The aim is to find the biaxial strain in the (001) plane for which TiSiO4 (Cmmm) has a volume per atom of 9.492 Å³, with a tolerance of 0.010 Å³. Each run is a calculation with PBE in the unnamed plane-wave code. Keep in mind that runs exist for -1, -0.5, 0, +0.5 and +1 % only.

At 0 %, the first run gives 9.349 Å³. At this point the result is too low. It is known that stretching a crystal usually gives it more volume. The search therefore continues with +0.5 %, and the value becomes 9.416 Å³.

From a linear estimate based on the last two runs, the target should lie at about +1.07 %. Running at +1 %, the closest available setting, gives 9.485 Å³. With this result the target of 9.492 Å³ is met, and the search ends.